## On the biaxial strain in the (0001) plane needed for a given band gap in MgZnSeS (P3m1)

Which biaxial strain in the (0001) plane gives MgZnSeS (P3m1) a band gap of 3.06 eV, within 0.01 eV, is determined here by calculations with HSE06@PBE in GPAW 26.7.0. Prior to the calculations, PBEsol was used to relax the crystal structures. Runs could be performed at -1.2, 0, +1.2 and +2.4 % and at no other settings.

At 0 %, the first run yields 3.04 eV.

The value falls short of the target, and with only one run the direction is unknown. A second run at +2.4 % gives 2.94 eV.

The last step went the wrong way, so the next run is at -1.2 %, on the other side. It gives 3.06 eV.

Since this is within the tolerance of the target value, the search was complete after three runs.